With vdW-DF-cx in SIESTA 5.4.2, 13 crystals that contain rubidium are calculated one at a time until a mean nearest-neighbour distance within 0.06 Å of 2.18 Å is found. Already available for all candidates is the mean atomic mass, tabulated below.

```
candidate,structure,mean atomic mass (u)
RbTiCuN2,P-4m2,45.0
Rb4ZnHgCl8,Pm,63.7
Rb2KCr2AgO8,P-3m1,39.3
RbW2O6,Fm-3m,61.0
Rb2Hf2Au2PN3,Fmm2,99.5
RbBr,rock salt,82.7
RbK3SeS4,R3m,45.6
Rb2TeI6,Fm-3m,117.8
CsRbCl2,P4/mmm,72.3
RbH,rock salt,43.2
CsRb3Cl4,Im-3m,66.4
RbK2Cr2AgO8,P-3m1,36.0
Rb3TaO8,I-42m,47.1
```

Within crystals that contain rubidium, the mean atomic mass and the mean nearest-neighbour distance have so far tended to rise together, those with a higher mean atomic mass mostly having a larger mean nearest-neighbour distance. This informs the selection.

Rb4ZnHgCl8 is calculated first, giving a mean nearest-neighbour distance of 2.65 Å.

This is too high, so a crystal with a lower mean atomic mass is taken next: RbTiCuN2, with 45.0 u. It gives 2.20 Å.

The result matches the target of 2.18 Å, so this crystal is the one looked for, found after two runs.